Biaxial strain in the (0001) plane as a route to a target Fermi velocity in WSiC2 (P3m1)

Calculations with PBEsol in the unnamed plane-wave code are used to find at which biaxial strain in the (0001) plane the Fermi velocity of WSiC2 (P3m1) comes to 4.621 ×10⁵ m/s, within 0.030 ×10⁵ m/s. Runs could be performed at -3.6, -2.4, -1.2 and 0 % and at no other settings.

To begin with, a run at 0 % gives 4.701 ×10⁵ m/s.

With the first run placed at the extreme end of the range and its result too high, the search could only move in one direction. -1.2 % was therefore tried next, giving 4.564 ×10⁵ m/s.

For the neighbouring settings -1.2 % and 0 %, the results fall on either side of 4.621 ×10⁵ m/s and both lie outside the tolerance. -1.2 % is the closer, with 4.564 ×10⁵ m/s. A straight line between the two results meets the target at about -0.7 %.